The question for HfTiO4 (P-42_1m) is at which strain along [100] under uniaxial stress its uniaxial stress reaches 1.400 GPa, within 0.100 GPa. I am answering it with rev-vdW-DF2 calculations in CP2K 2026.2. For this question I am limited to the settings -1, -0.5, +0.5 and +1 %, and I cannot place runs between them.

At -1 % I get -1.351 GPa. The value so far was too low. Since more stretching needs more tensile stress, I moved to +0.5 %, on the side this points to, and obtained 0.653 GPa. The linear estimate from the last two runs is about +1.06 %. At +1 %, the nearest setting I can use, the result is 1.346 GPa. This result lies within the tolerance, and I ended the search at this point.